Among 12 single layers, we look for an ionisation energy of 5.02 eV, within 0.10 eV. Calculations with r2SCAN+D3(BJ) in GPAW 26.7.0 handle one candidate at a time. Before these calculations, the structures had already been relaxed with PBE+D3(BJ).

The following table shows the band gap of each candidate. These values come from earlier calculations.

| candidate | band gap (eV) |
|---|---|
| Bi2Te2Se | 1.2 |
| CdI2 | 2.9 |
| GeSnS4 | 1.2 |
| GaSe | 2.5 |
| SnS2 | 1.9 |
| SnO2 | 3.3 |
| CaCl2 | 6.4 |
| In2S3 | 1.4 |
| CaBiS2F | 1.0 |
| LiAuI4 | 1.0 |
| SnSe2 | 1.1 |
| Bi2Se3 | 1.3 |

The choice of candidates draws on a trend seen in single layers. There, a larger band gap mostly goes with a higher ionisation energy.

We start with Bi2Te2Se. The calculation gives 5.58 eV. That is too high, so the next candidate should have a smaller band gap. The choice is CaBiS2F, whose band gap is 1.0 eV. It gives 5.00 eV. That makes this crystal the answer. It took two runs to find it.